Finding the strain along [110] under uniaxial stress that gives CsSnIBr2 (P4/mmm) a target volume per atom

We look for the strain along [110] under uniaxial stress at which CsSnIBr2 (P4/mmm) has a volume per atom of 41.401 Å³, within 0.030 Å³, and run PBEsol calculations in GPAW 26.7.0 to find it. Runs exist only at the following settings: -2, -1, 0, +1 and +2 %.

The first run, at 0 %, gives 41.288 Å³. The value so far is too low. Since stretching a crystal usually gives it more volume, the search moves to +2 %, which gives 41.555 Å³. From a linear estimate through the last two points, the target lies near +0.8 %. We take +1 %, the nearest setting, and get 41.420 Å³. This lies within the tolerance, so the search stops.